The task is to find, among 10 crystals that contain dysprosium, a crystal whose formation energy is −3.372 eV/atom within 0.080 eV/atom. Each candidate is computed in turn with MACE-MPA-0 in MACE 0.3.16.

Here are the candidates together with their volume per atom, taken from earlier calculations.

| candidate | structure | volume per atom (Å³) |
|---|---|---|
| Dy2TaNbO8 | P2 | 12.607 |
| BaSrDySbO6 | F-43m | 15.110 |
| DyNbO4 | P2/c | 12.634 |
| DyMg2 | P6_3/mmc | 26.357 |
| DyH3O3 | P6_3/m | 8.839 |
| Dy2TeO2 | I4/mmm | 19.073 |
| RbDyPdO3 | Imm2 | 15.295 |
| DyTaO4 | P2/c | 12.600 |
| SrCaDySbO6 | F-43m | 14.564 |
| KDyTe2 | R-3m | 36.185 |

To guide the choice, we use a trend from earlier results for crystals that contain dysprosium: those with a larger volume per atom mostly have a higher formation energy.

Starting with DyMg2, the calculation gives a formation energy of 0.038 eV/atom. To bring the value down, DyTaO4 is calculated (volume per atom 12.600 Å³, smaller): −3.455 eV/atom. Next, a linear estimate gives a volume per atom of about 12.927 Å³, and DyNbO4, with 12.634 Å³, is the closest candidate left. It gives −3.290 eV/atom. To bring the result down, the search picks a crystal with a smaller volume per atom: Dy2TaNbO8 (12.607 Å³). It gives −3.372 eV/atom. That result matches the target of −3.372 eV/atom, and the search stops after four runs.